## Matching a wanted basal-plane lattice thermal conductivity at 300 K among crystals of three elements

Here the aim is to find, among 11 crystals of three elements, one with a basal-plane lattice thermal conductivity at 300 K of 32.9 W/(m K), within 2.0 W/(m K). The calculations use PET-OMat-S in UPET and cover one candidate at a time. The following table gives the mean atomic mass of every candidate. This property is known in advance.

\begin{tabular}{lr}
\hline
candidate & mean atomic mass (u) \\
\hline
LiAlO2 (I4\_1/amd) & 16.5 \\
ZnHgS2 (P6\_3mc) & 82.5 \\
NaCoO2 (R-3m) & 28.5 \\
Al3BN4 (P6\_3mc) & 18.5 \\
Al2BP3 (P3m1) & 26.3 \\
KYO2 (R-3m) & 40.0 \\
CdZnS2 (P6\_3mc) & 60.5 \\
AlGa7N8 (P3m1) & 39.2 \\
Ga3B2As5 (R3m) & 60.5 \\
Zn2CdS3 (I-4m2) & 56.6 \\
AlB3N4 (P6\_3mc) & 14.4 \\
\hline
\end{tabular}

Among crystals of three elements, the mean atomic mass and the basal-plane lattice thermal conductivity at 300 K mostly move in opposite directions. So a higher mean atomic mass points to a lower basal-plane lattice thermal conductivity at 300 K. This guides the next choice. The search starts with AlB3N4. It gives 40.6 W/(m K). This is too high. So the next candidate should have a higher mean atomic mass. It is Al3BN4, with a mean atomic mass of 18.5 u. It gives 70.8 W/(m K). Against the rule of thumb, Al3BN4 moved the result away from the target. So the mean atomic mass is only a rough guide. The search goes on. Since the result lies above the target, I choose a candidate with a higher mean atomic mass. It is KYO2 (40.0 u), and the result is 9.0 W/(m K). By a linear estimate, the target needs a mean atomic mass of about 31.7 u. Among the remaining crystals, NaCoO2 is closest (28.5 u). It gives 34.1 W/(m K). The value is close enough to 32.9 W/(m K). This crystal is therefore the answer.